### How the biaxial strain in the (0001) plane can be chosen to give GeO2 (P3_121) a set in-plane stress

For GeO2 (P3_121), we look for the biaxial strain in the (0001) plane that brings the in-plane stress to 1.950 GPa, allowing a deviation of 0.200 GPa, and we do so by running HSE06 calculations in the unnamed plane-wave code. Here the choice is limited: a run can be performed at -3, -1.5, +1.5 and +3 %, and at no other setting.

Starting at -1.5 %, we obtain -1.119 GPa.
To correct a value that is too low, we use the fact that more stretching needs more tensile stress. It points to +3 % as the next setting, for which we find 1.995 GPa.
Since this is within the tolerance of the target, the search ends at this point.
If we interpolate between the runs, the value of exactly 1.950 GPa corresponds to about +2.93 %.